## Strain along [0001] under uniaxial stress and the volume per atom of Al4C3 (R-3m): locating a target value

Exercise: at which strain along [0001] under uniaxial stress does the volume per atom of Al4C3 (R-3m) reach 11.79 Å³, within 0.01 Å³? We answer this with calculations using PET-OMat-S in UPET. The runs can be done at 0, +0.75, +1.5 and +2.25 %. No other settings are possible.

The first run is at +0.75 %. It gives 11.72 Å³.

The value so far is too low. We know that stretching a crystal usually gives it more volume. So the next setting is +1.5 %, on the side this points to. It gives 11.79 Å³. The target of 11.79 Å³ is reached within the tolerance. The search ends after two runs.